Screening films with (11-20) faces by surface energy

We want to find, among 15 films with (11-20) faces, one with a surface energy of 1.14 J/m² give or take 0.04 J/m². Each candidate is calculated in turn using LAMMPS 22 Jul 2025 with EAM.

The table below lists the mean nearest-neighbour distance of each candidate, taken from earlier calculations.

| candidate | crystal structure | film | mean nearest-neighbour distance (Å) |
|---|---|---|---|
| NiAg(11-20) | WC type | 6.7 Å | 2.54 |
| Ru(11-20) | hcp | 8.2 Å | 2.65 |
| CoNiCu(11-20) | P3m1 | 6.3 Å | 2.47 |
| Fe3CoNiPt(11-20) | P3m1 | 4.0 Å | 2.45 |
| FeNi(11-20) | WC type | 6.2 Å | 2.43 |
| AlCuAg2(11-20) | P3m1 | 8.5 Å | 2.66 |
| CoAg(11-20) | WC type | 5.4 Å | 2.52 |
| CoNiPd(11-20) | P3m1 | 5.3 Å | 2.49 |
| Cu(11-20) | hcp | 7.7 Å | 2.52 |
| Cu2Au(11-20) | CdI2 type | 5.4 Å | 2.52 |
| MgPb2(11-20) | P-6m2 | 6.9 Å | 3.24 |
| AgPt(11-20) | WC type | 8.4 Å | 2.64 |
| AlAg(11-20) | R-3m | 7.4 Å | 2.77 |
| Al2Cu(11-20) | CdI2 type | 7.1 Å | 2.53 |
| FeMo2(11-20) | CdI2 type | 8.7 Å | 2.60 |

Earlier results for films with (11-20) faces show that those with a larger mean nearest-neighbour distance mostly have a lower surface energy. This guides which candidate to try next.

The first candidate is CoAg(11-20), and its surface energy comes out at 1.31 J/m². Too high, so we pick a candidate with a larger mean nearest-neighbour distance. FeMo2(11-20) has 2.60 Å and gives 2.00 J/m². The result for FeMo2(11-20) moved away from the target, against the rule of thumb, so mean nearest-neighbour distance is clearly not the only thing that matters. We need to come down, so we try AlCuAg2(11-20), whose mean nearest-neighbour distance of 2.66 Å is larger. The calculation gives 1.20 J/m². We need to come down, so we try AlAg(11-20), whose mean nearest-neighbour distance of 2.77 Å is larger. The calculation gives 1.13 J/m². That matches 1.14 J/m² within the tolerance, so this crystal is the one, found after four runs.